Using CHGNet 0.3.0 in the chgnet package, runs at several settings of strain along [1-100] under uniaxial stress are made until the volume per atom of BaSi2 (CdI2 type) lies within 0.008 Å³ of 25.787 Å³. Results can be obtained for -3, -2, -1 and 0 %, and for no other settings.

Starting at 0 %, the result is 25.886 Å³. So far the result is too high, and stretching a crystal usually gives it more volume. This points to -1 % as the next setting. It gives 25.848 Å³. From the last two runs, a linear estimate gives about -2.6 %. Of the settings available, -3 % is nearest: 25.725 Å³. By a linear estimate from the last two runs, the target lies near -2.0 %. The closest setting available, -2 %, gives 25.786 Å³. The search therefore ends here, after four runs, with a result close enough to 25.787 Å³.